A search of crystals that contain tantalum by minimum direct gap

This section searches 10 crystals that contain tantalum for one with a minimum direct gap of 2.67 eV. A deviation of 0.10 eV is allowed. Each candidate is calculated separately with PBEsol in VASP 6.6.1. The table below lists the mean nearest-neighbour distance of each candidate. These values come from earlier calculations.

| candidate | mean nearest-neighbour distance (Å) |
|---|---|
| Li16Ta2As8O (R-3) | 2.394 |
| Ta2BiPSe4O4 (Cm) | 2.117 |
| LuTaSi2O8 (I-4m2) | 1.714 |
| Li16TaNbP8O (R3) | 2.335 |
| Ta2O5 (Cmmm) | 1.936 |
| LiTaGeO5 (C2/c) | 1.829 |
| SrTaNO2 (P4mm) | 2.096 |
| Ca3LaTa3O12 (R3m) | 2.029 |
| TaNbSe5 (Pmm2) | 2.381 |
| Ca2ScTaO6 (Pmm2) | 2.019 |

Earlier results for crystals that contain tantalum show a trend. Those with a larger mean nearest-neighbour distance mostly have a smaller minimum direct gap. We use this to guide the choice.

1. The search begins with Ta2BiPSe4O4. Its minimum direct gap is 1.47 eV.
2. The last result is below the target. So I looked for a smaller mean nearest-neighbour distance. LiTaGeO5 has a mean nearest-neighbour distance of 1.829 Å and gives 3.80 eV.
3. A straight line through the last two results puts the target at a mean nearest-neighbour distance of about 1.969 Å. Of the remaining candidates, Ta2O5 comes nearest, with 1.936 Å. It gives 2.73 eV.

The target of 2.67 eV is met within the tolerance. The search over crystals took three runs.